# Controlling the Fermi velocity of Tl (fcc) with the shear strain between [001] and [110]

Runs with rSCAN in VASP were used to locate the shear strain between [001] and [110] at which the Fermi velocity of Tl (fcc) equals 12.065 ×10⁵ m/s to within 0.008 ×10⁵ m/s. Before these calculations, the structures had been relaxed with PBEsol. Runs are restricted to the following settings: 0, +1.5, +3 and +4.5 %.

A first calculation at 0 % returns 12.232 ×10⁵ m/s. The first result, taken at the outermost setting, exceeded the target. The search can only move one way from there, so +3 % followed, giving 12.135 ×10⁵ m/s.

Drawing a straight line through the last two results gives roughly +5.2 %. The next run is at +4.5 %, the nearest available setting, and gives 12.069 ×10⁵ m/s. That result is within the tolerance of the target, which ends the search.